Which of 9 crystals that contain boron has a Young's modulus of 101.3 GPa within 7.0 GPa? Candidates calculated in turn with rev-vdW-DF2 using VASP 6.6.1.

Formation energy for each candidate, from earlier calculations:

```
candidate      formation energy (eV/atom)
AlBAsN (R3m)                        -0.64
B3PN2 (R32)                         -0.67
BN (P-6m2)                          -1.37
BSbN2 (P-3m1)                        0.39
BSb (P-6m2)                          0.88
BP (P6_3/mmc)                       -0.02
AlBCO (P3m1)                        -1.22
B3SbN2 (P31m)                       -0.25
B3PN2 (Cm)                          -0.69
```

Among crystals that contain boron, those with a higher formation energy have mostly had a lower Young's modulus in earlier results, so the search uses formation energy as a guide.

AlBCO first. Result 160.0 GPa.

Too high, so the search moves to a higher formation energy. B3PN2 (R32), with -0.67 eV/atom, gives 98.8 GPa.

This is the crystal sought. Search closed.